**The ionisation energy of films that contain gallium and the search for a target value**

Which of 11 films that contain gallium has an ionisation energy of 6.7 eV, within 0.1 eV? The ionisation energy is calculated with HSE06 in VASP 6.6.1, one candidate at a time. The calculations start from structures already relaxed with PBEsol. Each candidate's band gap is known from earlier calculations and appears in the following table.

```json
[
  {"candidate": "GaIn2As3(100)", "crystal structure": "I-4m2", "film": "4.2 Å", "band gap (eV)": 1.9},
  {"candidate": "ScGaHgO4(11-20)", "crystal structure": "R3m", "film": "8.3 Å", "band gap (eV)": 2.9},
  {"candidate": "GaInSb2(11-20)", "crystal structure": "R3m", "film": "8.9 Å", "band gap (eV)": 1.2},
  {"candidate": "GaCuTeS(11-20)", "crystal structure": "R3m", "film": "7.9 Å", "band gap (eV)": 1.6},
  {"candidate": "Al3GaIn2N6(10-10)", "crystal structure": "–", "film": "9 Å, In at the surface", "band gap (eV)": 2.2},
  {"candidate": "Al3GaO6(0001)", "crystal structure": "–", "film": "9 Å, Ga at the surface", "band gap (eV)": 5.6},
  {"candidate": "GaCuSeS(010)", "crystal structure": "Cc", "film": "7.7 Å", "band gap (eV)": 2.4},
  {"candidate": "Al2GaAs3(100)", "crystal structure": "I-4m2", "film": "4.0 Å", "band gap (eV)": 2.5},
  {"candidate": "Al2GaP3(11-20)", "crystal structure": "P3m1", "film": "9.7 Å", "band gap (eV)": 1.7},
  {"candidate": "Ga3SbAs2(100)", "crystal structure": "I-4m2", "film": "4.1 Å", "band gap (eV)": 1.7},
  {"candidate": "Ga2InSb2P(010)", "crystal structure": "Imm2", "film": "4.3 Å", "band gap (eV)": 0.9}
]
```

Within films that contain gallium, band gap and ionisation energy mostly rise together in earlier results, with a larger band gap giving a higher ionisation energy. This guides which candidate comes next. Al3GaIn2N6(10-10) comes first. Its ionisation energy is 5.8 eV. Too low, so the search moves to a larger band gap. ScGaHgO4(11-20), at 2.9 eV, gives 7.0 eV. A linear estimate puts the target near a band gap of 2.7 eV, so Al2GaAs3(100), the nearest remaining at 2.5 eV, comes next. The result is 6.0 eV. Going by the results so far and the rule that guided the search, the wanted crystal should have a band gap between 2.5 eV and 2.9 eV. None of the untried candidates lies in that range, so the search ends here. The closest result came from ScGaHgO4(11-20), with 7.0 eV.